For Si3GeO8 (P3), we vary the pressure until the lattice parameter a matches 5.017 Å to within 0.020 Å, calculated with r2SCAN in VASP. Only the settings 0, 1.5, 3 and 6 GPa are admissible for the calculations.

At 6 GPa, the initial calculation yields 4.788 Å. The value obtained so far is too low. It is known that pressure usually shortens the lattice parameters, so the search moves to 3 GPa and obtains 4.898 Å. Linear estimation from the two latest runs gives about -0.2 GPa. The nearest available setting is 0 GPa, which returns 5.065 Å. A straight line through the last two runs reaches the target at about 0.9 GPa. The nearest available setting, 1.5 GPa, gives 4.972 Å. The target of 5.017 Å is bracketed by the neighbouring settings 0 GPa and 1.5 GPa, and no setting lies in between. Of the two, 1.5 GPa comes closer with 4.972 Å, still outside the tolerance. Linear interpolation suggests about 0.8 GPa.